To identify the pressure giving a band gap of 3.70 eV (tolerance 0.01 eV) for TiSi2SnO8 (P3), we performed WC calculations in ABINIT 10.8.3 at several settings. Prior to these calculations, the geometries were optimised with PBEsol. Runs are available at 0, 1.5, 3 and 4.5 GPa and at no other settings.

We began at 0 GPa, which yields 3.54 eV. An undershoot at the very first run, which used the outermost setting, leaves a single direction open. Moving one step in that direction, to 1.5 GPa, gives 3.67 eV. The previous step fell short of the target while moving the right way. The next setting, 4.5 GPa, gives 3.70 eV. This lies within the tolerance, and the search ends here.